### Selecting from crystals that contain calcium by effective electron mass

This section searches 15 crystals that contain calcium for an effective electron mass of 0.561 mₑ, within 0.050 mₑ. Each candidate is calculated in turn with PBE in GPAW. Atomic positions and cells were relaxed beforehand with PBEsol.

The following table gives the minimum direct gap of each candidate. The values come from earlier calculations.

| candidate | minimum direct gap (eV) |
|---|---|
| CaTi2SnO6 (Fm-3m) | 1.5 |
| Ca2SbCl (P3m1) | 1.5 |
| Ca4As2O (I4/mmm) | 1.4 |
| BaCaZr2O6 (Amm2) | 3.7 |
| CaLa2TiO6 (P2_1/c) | 3.4 |
| Ca2ZrTiO6 (P4mm) | 3.1 |
| Ca2HfSnO6 (P4/mmm) | 3.3 |
| CaSi6N8 (Imm2) | 3.6 |
| CaPbS2 (R-3m) | 1.7 |
| CaCS3 (R-3c) | 1.7 |
| CaBe2P2 (P-3m1) | 1.5 |
| BaCaHf2O6 (Amm2) | 4.0 |
| CaZnSe2 (P3m1) | 1.5 |
| CaCu2SnSe4 (I-42m) | 0.4 |
| BaCa2Ti3O9 (Cmmm) | 2.1 |

The choice of candidates is guided by earlier results. For crystals that contain calcium, those with a larger minimum direct gap mostly have a larger effective electron mass.

A first calculation for CaPbS2 yields an effective electron mass of 0.269 mₑ.

This result is too low. A crystal with a larger minimum direct gap is therefore next. This is BaCa2Ti3O9, with a minimum direct gap of 2.1 eV. It gives 0.568 mₑ.

The tolerance is met. The search ends after two runs.